In this exercise, we look for the biaxial strain in the (0001) plane at which EuGeN2 (P3m1) has a density of 6.901 g/cm³, to within 0.010 g/cm³. The calculations use PBEsol in VASP 6.6.1. The settings you can choose from are -2, -1, 0, +1 and +2 %, and nothing in between can be run.

We start at +2 % and get 6.708 g/cm³. We move to +1 %, since the value so far is too low and stretching a crystal usually lowers its density. This run gives 6.764 g/cm³. The linear estimate from the last two runs is about −1.4 %. Of the available settings, −1 % is nearest. It gives 6.895 g/cm³. That meets the target of 6.901 g/cm³ within the tolerance, and the search ends.